The search covers 11 crystals that contain lutetium. The goal is an effective electron mass of 0.45 mₑ, within 0.06 mₑ. Each candidate is calculated in turn with PBE in CP2K. The geometries come from an earlier relaxation with PBEsol.

For each candidate, the minimum direct gap is already known from earlier calculations. The values follow.

```
candidate  structure  minimum direct gap (eV)
LuScInN3        Imm2                      1.5
LuNbO4          P2_1                      2.8
LuScSi2O7         C2                      4.9
KLuHf2O6        Pmm2                      4.4
LuAlIn2O6         R3                      2.6
LuH3O3          P6_3                      4.3
LuScTa2O8         P2                      4.1
NaLuHf2O6       Pmm2                      3.7
LuGaO3          C2/m                      2.9
LuScAl2O6      I-42m                      3.1
LuTaO4          P2/c                      4.4
```

Earlier results for crystals that contain lutetium show that a larger minimum direct gap mostly goes with a larger effective electron mass. This guides the choice among the candidates.

First comes LuGaO3, with an effective electron mass of 0.35 mₑ. This is below the target. A candidate with a larger minimum direct gap is needed, and NaLuHf2O6 (3.7 eV) is chosen. It gives 0.44 mₑ. With 0.44 mₑ, NaLuHf2O6 meets the target of 0.45 mₑ.